### Selection of a crystal with a given bulk modulus from crystals of two elements

The task is to find, among 11 crystals of two elements, one whose bulk modulus equals 204 GPa within 5 GPa. Each candidate is calculated in turn with the unnamed plane-wave code at the HSE06 level.

In the following table, the volume per atom known from earlier calculations is shown for each candidate.

| candidate | volume per atom (Å³) |
|---|---|
| PtSb (NiAs type) | 20.6 |
| TaP (rock salt) | 15.9 |
| ZnS (rock salt) | 16.4 |
| LaS (rock salt) | 25.1 |
| CoSi2 (fluorite) | 12.4 |
| SnO2 (fluorite) | 10.7 |
| PdSn2 (fluorite) | 22.5 |
| YS (rock salt) | 20.8 |
| CeS (rock salt) | 21.8 |
| MgS (zinc blende) | 22.7 |
| CoGe2 (fluorite) | 14.4 |

In earlier results for crystals of two elements, the volume per atom and the bulk modulus mostly change in opposite directions: a larger volume per atom is accompanied by a lower bulk modulus. The choice of candidates follows this trend. The first crystal calculated is CeS, with a bulk modulus of 99 GPa. The value falls short of the target. Next, CoSi2 is chosen for its smaller volume per atom (12.4 Å³), and 203 GPa is obtained. The target, 204 GPa, is met by this crystal, which is therefore the one sought.